Here we search 9 crystals of space group P-42_1m that contain oxygen for one with a volume per atom of 12.790 Å³, with a tolerance of 0.300 Å³. Each step is a rigid-ion Morse calculation in LAMMPS for a single candidate.

For every candidate, the mean atomic mass is already known. The table lists it.

| candidate | mean atomic mass (u) |
|---|---|
| Ba2CoSi2O7 | 41.81 |
| TiSnO4 | 38.43 |
| Sr2MgGe2O7 | 38.07 |
| ZrGeO4 | 37.98 |
| ZrSnO4 | 45.66 |
| SiGeO4 | 27.45 |
| TiSiO4 | 23.32 |
| SnSiO4 | 35.13 |
| TiGeO4 | 30.75 |

When we look at earlier results for crystals of space group P-42_1m that contain oxygen, a higher mean atomic mass tends to go with a larger volume per atom. That gives us a sensible way to choose.

First up is TiGeO4, for which we obtain 9.921 Å³. We are below the target, so we go to TiSnO4, whose mean atomic mass of 38.43 u is higher. This gives 11.200 Å³. To bring the value up toward the target, we try Ba2CoSi2O7, with a higher mean atomic mass of 41.81 u. The result is 15.714 Å³. The search is now finished, and it has not found the crystal we were after. From the rule behind the search and the values computed so far, the mean atomic mass should fall between 38.43 u and 41.81 u. Checking the remaining candidates shows that none of them is in this range. The nearest result came from TiSnO4, at 11.200 Å³.